Determination of the biaxial strain in the (001) plane at which CeCu2Ge2 (I4/mmm) attains a prescribed density

The following question is considered: at which biaxial strain in the (001) plane is a density of 7.59 g/cm³ obtained for CeCu2Ge2 (I4/mmm), within 0.01 g/cm³? It is answered by calculations with PBE in the unnamed plane-wave code. The settings open to calculation are restricted to 0, +0.75, +1.5 and +2.25 %.

A value of 7.73 g/cm³ results from the first run, at 0 %. The value obtained so far is too high. Since stretching a crystal usually lowers its density, the next run is made at +1.5 %, which gives 7.62 g/cm³. From a straight line through the two most recent results, the target is expected at about +1.91 %. At +2.25 %, the closest setting available, 7.57 g/cm³ is obtained. Neither +1.5 % nor +2.25 % gives a result within the tolerance, even though these two neighbouring settings bracket the target of 7.59 g/cm³. The closer of the two is +2.25 %, with 7.57 g/cm³. By linear interpolation, the target would be met at about +1.95 %.